For GaP (wurtzite), which thickness of a film with (11-20) faces brings the ionisation energy to 5.800 eV, within 0.030 eV? Each trial is an HSE06@PBE calculation in GPAW 26.7.0. The crystal structures were relaxed beforehand with PBEsol, a different method from the one used here. The available settings are 3.8, 7.7, 11.5 and 15.3 Å. There are no runs at any other setting.

First run, at 3.8 Å: 6.278 eV. We started at one end of the settings and landed too high. So the search continues on the only side left, with 11.5 Å, giving 5.814 eV. This lies within the tolerance of the target, and the search is done.